Our task is to find a crystal. It should have a minimum direct gap of 5.1 eV, within 0.2 eV. The candidates are 10 crystals of space group Cm, and we calculate them one by one with HSE06@PBE in GPAW. The crystal structures were relaxed before these calculations. This was done with another method, PBEsol. The mean atomic mass does not need to be calculated. The table below gives it for every candidate.

| candidate | mean atomic mass (u) |
|---|---|
| Si9Ge | 32.5 |
| Al7GaN8 | 23.2 |
| Si3SnC4 | 31.4 |
| Al5GaSb6 | 77.9 |
| Na2IBrO6 | 34.9 |
| LaY3O6 | 50.2 |
| InB5As6 | 51.5 |
| Zn3Sn2Te4Se | 102.3 |
| CaZn3O4 | 37.5 |
| ZnCd3HgTe5 | 124.1 |

The mean atomic mass is a good guide here. For crystals of space group Cm, earlier results show that a higher mean atomic mass mostly means a smaller minimum direct gap. We choose candidates with this in mind. We start with Si3SnC4. The calculation gives 3.3 eV. This falls short of the target. Next we look for a lower mean atomic mass. We take Al7GaN8, whose mean atomic mass is 23.2 u. It yields 5.2 eV. This crystal fits. The search is over.